**Screening crystals of four elements for a chosen effective electron mass**

Among 11 crystals of four elements, one with an effective electron mass of 0.27 mₑ is sought. The tolerance is 0.03 mₑ. Candidates are calculated one after another with PBEsol in the unnamed plane-wave code. The table shows the band gap for each candidate. These values were obtained in earlier calculations.

| candidate | structure | band gap (eV) |
|---|---|---|
| LaLuZr2O7 | Imma | 2.98 |
| YAl2InN4 | I-4m2 | 1.12 |
| MgCd3Se2S2 | Cmm2 | 1.18 |
| Sr2MgB2S6 | C2/m | 1.50 |
| CuCNO | Cm | 2.22 |
| CaHf2PbO6 | P4/mmm | 3.24 |
| BaSr2Zr3O9 | P-3m1 | 3.25 |
| Zn4SiGe3O12 | R3 | 2.06 |
| LaLu2YO6 | Pm | 3.53 |
| ZrHf2Pb3O9 | P4mm | 2.14 |
| Zn6Te4SeS | P-4m2 | 1.03 |

Among crystals of four elements, a larger band gap mostly goes with a larger effective electron mass. The search uses this to pick candidates.

The first run is for CaHf2PbO6. It gives 0.62 mₑ. The value is above the target. The next candidate should have a smaller band gap. CuCNO has 2.22 eV, and it gives 1.43 mₑ. Contrary to the rule of thumb, CuCNO moved the result away from the target. Other factors besides the band gap play a part. The search goes on from here. Since the result was above the target, I moved to a smaller band gap and took Zn6Te4SeS (1.03 eV). This gave 0.09 mₑ. A straight line through the last two results puts the target at a band gap of about 1.19 eV. Among the remaining candidates, MgCd3Se2S2 comes nearest, at 1.18 eV. It gives 0.13 mₑ. The result is too low. So the search turns to a larger band gap. The choice is Zn4SiGe3O12, at 2.06 eV. Its result is 0.25 mₑ. Zn4SiGe3O12 gives 0.25 mₑ, close enough to 0.27 mₑ. No further candidate is needed.